Finding the share of Ta replaced by Nb that gives Ta2O5 (Cm) the wanted band gap

For Ta2O5 (Cm), we search for the share of Ta replaced by Nb that gives a band gap of 2.614 eV within 0.020 eV, calculating each setting with PBEsol in VASP 6.6.1. Keep in mind that calculations are available only at 0, 33.3, 66.7, 83.3 and 100 %, so the answer has to be one of these settings.

The first run, at 100 %, gives 2.568 eV. A value that is too low at an extreme setting leaves only one direction open. Accordingly, 83.3 % was examined next, and it gave 2.663 eV. We have run out of settings. The results for 83.3 % and 100 %, two neighbours in the list, bracket the target of 2.614 eV, but each misses it by more than the tolerance allows. The nearer one is 100 % with 2.568 eV. Linear interpolation between the two suggests a value of about 92 % would hit the target.